Biaxial strain in the (100) plane as a means of setting the band gap of SiO2 (I-42d)

Using VASP with HSE06, we determine the biaxial strain in the (100) plane at which the band gap of SiO2 (I-42d) comes to 7.817 eV, allowing a tolerance of 0.030 eV. Runs are limited to -2.4, -1.2, 0, +1.2 and +2.4 %, and no intermediate settings are available.

A first calculation is made at -1.2 % and gives 7.706 eV. This is too low, and a single run does not show which way to go, so a second run is made at 0 %. It gives 7.589 eV. From the last two runs, a linear estimate puts the target at roughly -2.3 %. The run at -2.4 %, the nearest available setting, gives 7.820 eV. The target value is thus reached within the tolerance, and the search ends at this point.